**Finding the biaxial strain in the (11-20) plane that gives Zn3TeSeS (P3m1) a desired volume per atom**

Using LAMMPS with Stillinger-Weber, we looked for the biaxial strain in the (11-20) plane at which Zn3TeSeS (P3m1) attains a volume per atom of 24.16 Å³, accepting results within 0.08 Å³. Runs are available at -3, -1.5, 0, +1.5 and +3 % and at no other settings.

Beginning at -3 %, we find 23.06 Å³.

The value so far is too low. Since stretching a crystal usually gives it more volume, the next run moved to -1.5 %, which gave 23.41 Å³.

Following a straight line through the two most recent runs, we expect the target around +1.7 %. At +1.5 %, the nearest available setting, we obtain 24.22 Å³.

That result lies within the tolerance, and no further runs were needed. The search took three runs in total.